### Selection of a crystal from germanium-doped crystals by its maximum gap near the Fermi level

Using LDA in CP2K, we compute the maximum gap near the Fermi level of 11 germanium-doped crystals one by one until a candidate reaches 0.98 eV within 0.07 eV. For each candidate, the distance to the site's neighbours is known from earlier calculations, as the following table shows.

| candidate | crystal structure | defect | mean distance to neighbours (Å) |
|---|---|---|---|
| Al2AsP | P3m1 | Ge-doped, cell of 32 atoms | 2.4316 |
| Al2InAs3 | C222 | Ge-doped, cell of 24 atoms | 2.4801 |
| SnSe2O6 | Pa-3 | Ge-doped, cell of 36 atoms | 1.8735 |
| ScAlGa2N4 | P-42m | Ge-doped, cell of 32 atoms | 1.8698 |
| Al5InSb6 | Pm | Ge-doped, cell of 24 atoms | 2.4659 |
| ZnSiAsP | Cc | Ge-doped, cell of 32 atoms | 2.3544 |
| Al2SbAs | P-4m2 | Ge-doped, cell of 32 atoms | 2.4501 |
| Ga7As2P5 | R3m | Ge-doped, cell of 42 atoms | 2.3824 |
| ZnSnP2 | I-42d | Ge-doped, cell of 40 atoms | 2.3353 |
| Al5AsP4 | R3m | Ge-doped, cell of 30 atoms | 2.4121 |
| GaSe | R3m | Ge-doped, cell of 28 atoms | 2.5136 |

The choice of candidates follows a trend seen in earlier results for germanium-doped crystals. In these, a larger distance to the site's neighbours usually comes with a smaller maximum gap near the Fermi level.

1. The search begins with Ge-doped Al5AsP4, which yields 0.90 eV.
2. The value falls short of the target. We therefore choose Ge-doped Ga7As2P5, whose distance to the site's neighbours is smaller at 2.3824 Å, and obtain 0.81 eV.
3. Against expectation, the result for Ge-doped Ga7As2P5 is further from the target, so the distance to the site's neighbours gives only partial guidance. We keep searching. To bring the value up, we move to Ge-doped ZnSnP2, which has a smaller distance to the site's neighbours (2.3353 Å). Its result is 1.03 eV.

This crystal fulfils the criterion, which concludes the search.